For MgGeN2 (R-3m), we look for the strain along [0001] under uniaxial stress that gives a minimum direct gap of 2.38 eV, accepting a deviation of 0.01 eV. The runs are done with SIESTA at the PBE level. For this question, only the settings -0.8, 0, +0.8 and +1.6 % are open to us in the runs.

At 0 %, the first calculation gives 2.43 eV. Too high. To learn the direction, we make a second run at +1.6 %, which yields 2.33 eV. Drawing a straight line through the last two results, we expect the target near +0.80 %. The closest setting we can use is +0.8 %. It gives 2.38 eV. This lies within the tolerance around the target of 2.38 eV, so the search ends after three runs.

All of the runs discussed so far are gathered below, in the order in which they were made.

```
strain (%)  minimum direct gap (eV)
0                              2.43
1.6                            2.33
0.8                            2.38
```